# Tuning the volume per atom of YZn3As2P (P-6m2) through the biaxial strain in the (11-20) plane

The question was what biaxial strain in the (11-20) plane brings the volume per atom of YZn3As2P (P-6m2) to 24.95 Å³, give or take 0.03 Å³. I searched for the answer with LDA in VASP. Any run I do has to be at one of 0, +0.75, +1.5 and +2.25 %, as no other settings are possible.

At 0 %, the first result was 24.54 Å³. The last result was too low, and since stretching a crystal usually gives it more volume, +0.75 % was the sensible next setting. That run gave 24.74 Å³. Following a straight line through the last two results, I expected the target near +1.54 %. So I tried +1.5 %, the nearest setting, and got 24.95 Å³. Close enough to the target, so I stopped here.

Listed in the order I made them, these are all the runs mentioned above.

| strain (%) | volume per atom (Å³) |
|---|---|
| 0 | 24.54 |
| 0.75 | 24.74 |
| 1.5 | 24.95 |